Which of 10 crystals that contain aluminium has a formation energy of -0.545 eV/atom, within 0.010 eV/atom? The formation energy is calculated with PBE in GPAW, one candidate at a time. Earlier calculations already give the volume per atom of each candidate. The table below lists them.

| candidate | structure | volume per atom (Å³) |
|---|---|---|
| AlInSbAs | Pmn2_1 | 29.57 |
| Al4NiPd | P4/mmm | 16.55 |
| GaAlP2 | P-4m2 | 21.12 |
| BaAl2Si2 | Pnma | 23.63 |
| Al3Ni2Cu3 | P-6m2 | 13.35 |
| AlAgTe2 | R-3m | 24.96 |
| AlGaIn4Sb3As3 | Cm | 30.64 |
| V2AlC | P6_3/mmc | 12.10 |
| ScAl2BSb4 | P3m1 | 28.24 |
| NbAlCoNi | Pmmm | 13.32 |

The choice of candidates draws on a trend seen in crystals that contain aluminium. There, a larger volume per atom mostly goes with a higher formation energy.

First up is ScAl2BSb4, with a result of 0.071 eV/atom. That is too high, so the next candidate should have a smaller volume per atom. The choice is NbAlCoNi, whose volume per atom is 13.32 Å³. It gives -0.310 eV/atom. The result is too high. The next pick is V2AlC, with a smaller volume per atom of 12.10 Å³. It returns -0.540 eV/atom. This crystal matches -0.545 eV/atom closely enough. The search is over.